# Strain along [010] under uniaxial stress required for a target minimum direct gap in TiO2 (C2/m)

The target is a minimum direct gap of 3.49 eV for TiO2 (C2/m), within 0.01 eV, and the setting to be found is the strain along [010] under uniaxial stress. All runs use r2SCAN in VASP. Only the settings -3, -2, -1 and 0 % can be used for the calculations.

The search begins at 0 %. The result is 3.39 eV.

The starting setting sat at the edge of what is available, and the value it produced is too low. That leaves only settings on one side. Running −2 % next gives 3.46 eV.

Drawing a straight line through the last two results gives about −2.9 % for the target. The closest setting that can be run is −3 %. It gives 3.49 eV.

With this result inside the tolerance, the search for 3.49 eV is complete after three runs.